Goal: a minimum direct gap of 1.851 eV (tolerance 0.006 eV) for In2O3 (R-3c), by adjusting the biaxial strain in the (11-20) plane. Method: r2SCAN in the unnamed plane-wave code. The available settings are limited to -1.5, -0.75, 0, +0.75 and +1.5 %, and I have no runs at any other value.

I began with a run at 0 %, which gave 1.836 eV. The value is below the target. To find the direction, I tried -0.75 %, which gave 1.864 eV. I found no setting that gives 1.851 eV within the tolerance. The settings -0.75 % and 0 % are adjacent, and their results lie on either side of the target without reaching it. Of the two, -0.75 % comes closest with 1.864 eV. Interpolating linearly, the target would be reached at about -0.40 %.